The task is to pick from 12 sheets that contain hafnium the one whose electron affinity is 5.631 eV, to within 0.040 eV. Each candidate in turn is calculated with r2SCAN+D3(BJ), using the unnamed plane-wave code.

From earlier calculations, the candidates have these mean nearest-neighbour distances:

<table>
<tr><th>candidate</th><th>form</th><th>mean nearest-neighbour distance (Å)</th></tr>
<tr><td>Hf3SnSe2S6</td><td>single layer</td><td>2.5682</td></tr>
<tr><td>HfTiSe2S2</td><td>3 layers</td><td>2.4972</td></tr>
<tr><td>ZrHf2Se4S2</td><td>single layer</td><td>2.6001</td></tr>
<tr><td>HfSe2</td><td>single layer</td><td>2.6710</td></tr>
<tr><td>Zr2HfSe6</td><td>4 layers</td><td>2.6731</td></tr>
<tr><td>HfSn3S8</td><td>3 layers</td><td>2.5621</td></tr>
<tr><td>ZrHf2TiS8</td><td>2 layers</td><td>2.4962</td></tr>
<tr><td>ZrHfTeS3</td><td>single layer</td><td>2.6008</td></tr>
<tr><td>Hf2Te3S</td><td>single layer</td><td>2.7018</td></tr>
<tr><td>ZrHfS4</td><td>single layer</td><td>2.5469</td></tr>
<tr><td>ZrHf2Te2S4</td><td>2 layers</td><td>2.6131</td></tr>
<tr><td>HfTe2I2</td><td>single layer</td><td>2.8379</td></tr>
</table>

Earlier results on sheets that contain hafnium show mean nearest-neighbour distance and electron affinity moving in opposite directions in most cases. So a larger mean nearest-neighbour distance points to a smaller electron affinity.

We start with HfTiSe2S2, which gives 5.557 eV. This lies below the target. We move to a smaller mean nearest-neighbour distance and pick ZrHf2TiS8 (2.4962 Å). It gives 5.633 eV. That matches the target of 5.631 eV. The search ends here.